We search 8 crystals of space group Pna2_1 that contain oxygen for one with a minimum direct gap of 4.817 eV within 0.080 eV, calculating minimum direct gap with PBE in Quantum ESPRESSO for one candidate at a time.

The following table lists the known mean atomic mass of each candidate.

```
candidate  mean atomic mass (u)
GaCuO2                     41.3
Al2O3                      20.4
LiGaO2                     27.2
SiO2                       20.0
RbAlO2                     36.1
LaTiTaO6                   51.5
NaGaO2                     31.2
TiZnO3                     32.2
```

Earlier results for crystals of space group Pna2_1 that contain oxygen show that a higher mean atomic mass mostly accompanies a smaller minimum direct gap. This trend guides the choice of candidates. Starting with TiZnO3, the minimum direct gap is 2.822 eV. The value falls short of the target. SiO2, whose mean atomic mass is lower at 20.0 u, is calculated next. It gives 5.661 eV. From a linear fit to the last two results, the target corresponds to a mean atomic mass near 23.6 u. Al2O3, at 20.4 u, is calculated next: 4.794 eV. As this result lies within tolerance of the target value, this crystal is the one sought.